At what biaxial strain in the (100) plane does the longitudinal speed of sound of GeO2 (rutile) come to 7.95 km/s, within 0.03 km/s? To find out, we ran PBEsol calculations in Quantum ESPRESSO at several settings. The settings open to us are 0, +1.5, +3 and +4.5 %, and no runs are possible in between.

The search begins at 0 %, where the value is 8.11 km/s. Since the extreme setting we began with gave a value that was too high, the search could only proceed in one direction. Running +1.5 % next gave 8.01 km/s. A straight line through the last two runs reaches the target at about +2.4 %. The nearest available setting is +3 %, and it gives 7.84 km/s. No available setting gives a result within the tolerance. The target, 7.95 km/s, falls between what +1.5 % and +3 % produce, and these two are neighbours in the range. Of them, +1.5 % comes closest at 8.01 km/s. Interpolating linearly between the two results puts the target at roughly +2.0 %.

Taken together, the calculations above make up the following sequence of runs.

| strain (%) | longitudinal speed of sound (km/s) |
|---|---|
| 0 | 8.11 |
| 1.5 | 8.01 |
| 3 | 7.84 |